Which biaxial strain in the (111) plane gives AlAs (zinc blende) a minimum direct gap of 1.519 eV, within 0.030 eV? Runs with WC in SIESTA settle it. The available settings are -1, 0, +1 and +2 %, and no others.

We start at 0 % and obtain 1.941 eV. The value exceeds the target. To find the direction, a second run is made at +2 %. It gives 1.508 eV. The result is close enough to 1.519 eV, and the search ends here. By interpolation, the setting for exactly 1.519 eV is about +1.95 %.